At which biaxial strain in the (10-10) plane does the volume per atom of CoNiSi4 (R-3m) come to 13.006 Å³, within 0.010 Å³? We find out with CHGNet 0.3.0 in the chgnet package. Our data set gives results at -2, -1, 0, +1 and +2 % only.

The first run, at +1 %, gives 13.093 Å³. Here stretching a crystal usually gives it more volume. Our result is too high, so 0 % is the sensible next step. It yields 13.003 Å³. We are within the tolerance now, and the search stops after two runs.